Searching films that contain molybdenum for a chosen density of states near the Fermi level

Our target is a density of states near the Fermi level of 0.555 states/eV per atom, with a tolerance of 0.020 states/eV per atom, somewhere among 10 films that contain molybdenum. We calculate the candidates one by one with PBEsol in the unnamed plane-wave code.

The following table gives the mean nearest-neighbour distance for each candidate, as obtained in earlier calculations.

<table>
<tr><th>candidate</th><th>crystal structure</th><th>film</th><th>mean nearest-neighbour distance (Å)</th></tr>
<tr><td>Ti3Al2Mo(10-10)</td><td>P-3m1</td><td>11.6 Å</td><td>2.65</td></tr>
<tr><td>TaWMo3(010)</td><td>Cm</td><td>8.9 Å</td><td>2.65</td></tr>
<tr><td>TaMo3N4(010)</td><td>C2/m</td><td>5.7 Å</td><td>2.04</td></tr>
<tr><td>Al3Ru4Mo(100)</td><td>I4/mmm</td><td>6.4 Å</td><td>2.55</td></tr>
<tr><td>FeCoMoB4(001)</td><td>–</td><td>12 Å, Co at the surface</td><td>1.92</td></tr>
<tr><td>TiMoC2(11-20)</td><td>P-6m2</td><td>3.6 Å</td><td>1.98</td></tr>
<tr><td>MnCoMoB4(001)</td><td>–</td><td>12 Å, Mn at the surface</td><td>1.94</td></tr>
<tr><td>MoGeC2(11-20)</td><td>P3m1</td><td>4.8 Å</td><td>1.96</td></tr>
<tr><td>W4Mo(010)</td><td>Fmmm</td><td>6.7 Å</td><td>2.66</td></tr>
<tr><td>HfMoN2(11-20)</td><td>P-6m2</td><td>5.9 Å</td><td>2.06</td></tr>
</table>

Among films that contain molybdenum, a larger mean nearest-neighbour distance has mostly gone with a higher density of states near the Fermi level in earlier results, and the search uses this to choose the next candidate. First up is TiMoC2(11-20), with a result of 0.649 states/eV per atom. Too high, so we choose a smaller mean nearest-neighbour distance. The next candidate is FeCoMoB4(001) (1.92 Å), which gives 0.562 states/eV per atom. That settles it after two runs: this crystal is the one we were looking for.